Among 14 crystals of space group Pc, we search for one whose band gap is 1.83 eV within 0.10 eV. The candidates are calculated one by one with PBE, using GPAW 26.7.0. The crystal structures had been relaxed with PBEsol before these calculations. Below are the candidates together with their known mean atomic mass.

| candidate | mean atomic mass (u) |
|---|---|
| TiWO4 | 49.3 |
| TaNbSb2 | 129.3 |
| Pd2SeS3 | 64.7 |
| Na2CaZrS4 | 38.2 |
| Mg2SiGeN4 | 25.7 |
| In4SbAs3 | 100.7 |
| SnSiO4 | 35.1 |
| CaZrCu2S4 | 48.3 |
| Mg2GeSnN4 | 37.0 |
| NaInI2O6 | 48.8 |
| HfTiO4 | 48.4 |
| Nb4SbAsP2 | 78.8 |
| HfTiBC | 62.3 |
| PdPtBr4 | 103.5 |

In crystals of space group Pc, as earlier results show, the band gap mostly decreases as the mean atomic mass becomes higher. This served as our guide in the search. For Pd2SeS3, the first candidate, the calculated band gap is 0.00 eV. The last result falls short, so we go to Mg2SiGeN4, where the mean atomic mass is lower (25.7 u). The calculation gives 3.51 eV. The next candidate is chosen with a straight line through the last two results, which meets the target at a mean atomic mass of about 44.4 u. This is closest to CaZrCu2S4 (48.3 u), which gives 0.84 eV. A linear estimate from the last two results gives a mean atomic mass of about 39.9 u. The closest remaining candidate is Na2CaZrS4, at 38.2 u. It gives 1.79 eV. This is within the tolerance of the target value, so this crystal is the one we wanted and no further candidates need to be checked.